Searching among crystals of space group I4/mmm for a chosen mean nearest-neighbour distance

We look for a crystal with a mean nearest-neighbour distance of 2.281 Å, within 0.030 Å, among 8 crystals of space group I4/mmm. Each candidate is calculated separately with PBE, using Quantum ESPRESSO 7.5.

Each candidate's mean atomic mass, which is already available, is given in the table below.

| candidate | mean atomic mass (u) |
|---|---|
| Li2PtH4 | 30.43 |
| Mg2HgSn2S5 | 64.69 |
| LiAu2P2 | 92.57 |
| YNi2B2C | 39.99 |
| MoN | 54.98 |
| Ba2PbO4 | 77.98 |
| Sr2RuO4 | 48.62 |
| BaFe2As2 | 79.77 |

Previous work on crystals of space group I4/mmm indicates that a higher mean atomic mass usually accompanies a larger mean nearest-neighbour distance. This relation helps decide which candidate to try next.

The first calculation, for LiAu2P2, yields a mean nearest-neighbour distance of 2.541 Å. The value is above the target. The next candidate therefore has a lower mean atomic mass: Ba2PbO4, at 77.98 u, gives 2.296 Å. This is the crystal the search was looking for, so no further candidates need to be checked.